Searching crystals that contain caesium for a target formation energy

The aim here is to find, among 11 crystals that contain caesium, one with a formation energy of -0.96 eV/atom to within 0.08 eV/atom. Each candidate gets its own PBE calculation in VASP, one after the other.

The mean atomic mass is already known for every candidate and is listed below.

<table>
<tr><th>candidate</th><th>mean atomic mass (u)</th></tr>
<tr><td>CsLiZnF4 (P4/mmm)</td><td>40</td></tr>
<tr><td>CsRbICl (R3m)</td><td>95</td></tr>
<tr><td>Cs2TiAgF6 (Fm-3m)</td><td>54</td></tr>
<tr><td>Cs2InAuI6 (Pmn2_1)</td><td>134</td></tr>
<tr><td>CsNi3Sn3 (Pmmn)</td><td>95</td></tr>
<tr><td>Cs2Rb2BrCl3 (P4mm)</td><td>78</td></tr>
<tr><td>CsSrI2Cl (Pm)</td><td>102</td></tr>
<tr><td>CsTlI3 (cubic perovskite)</td><td>144</td></tr>
<tr><td>Cs4SnPb3I12 (I4/m)</td><td>140</td></tr>
<tr><td>CsLaBi (I4/mmm)</td><td>160</td></tr>
<tr><td>CsLaHf2O6 (P4/mmm)</td><td>72</td></tr>
</table>

We lean on earlier results for crystals that contain caesium, in which a higher mean atomic mass mostly goes together with a higher formation energy. The first candidate is Cs2TiAgF6, and it gives -2.68 eV/atom. Since we fell short, the next candidate is Cs2InAuI6, whose mean atomic mass is higher at 134 u. It comes out at -0.92 eV/atom. This is the one we were looking for, found after two runs.